Using CP2K 2026.2 with PBE, a series of runs for HfTiCN (P4/mmm) was made to locate the strain along [001] under uniaxial stress that gives a mean nearest-neighbour distance of 2.21 Å to within 0.01 Å. Only the settings -1.6, -0.8, 0, +0.8 and +1.6 % were accessible in the calculations.

The search begins at +1.6 %, where the result is 2.23 Å. Given that stretching a crystal usually moves its atoms apart, and that the value so far is too high, the next setting is 0 %. It gives 2.19 Å.

A linear estimate from the last two points puts the target near +0.80 %, so the next run is at +0.8 %, the closest available setting. It yields 2.21 Å. Since this is within the tolerance, no further runs are needed, and the search is complete after three runs.